Biaxial strain in the (100) plane required for a given volume per atom of HfTi3O8 (C222)

This memo describes a search for the biaxial strain in the (100) plane at which HfTi3O8 (C222) has a volume per atom of 12.31 Å³, with a tolerance of 0.03 Å³. The calculations use PBEsol in GPAW 26.7.0. Calculations are available only at the following settings: -3, -1.5, 0, +1.5 and +3 %.

The first run, at -1.5 %, gives 11.88 Å³. The value so far is too low. Since stretching a crystal usually gives it more volume, the next run uses +1.5 %, which gives 12.19 Å³. Drawing a straight line through the two most recent results gives an estimate of about +2.7 %. At +3 %, the nearest setting available, the value is 12.33 Å³. This meets the tolerance, and the search is complete after three runs.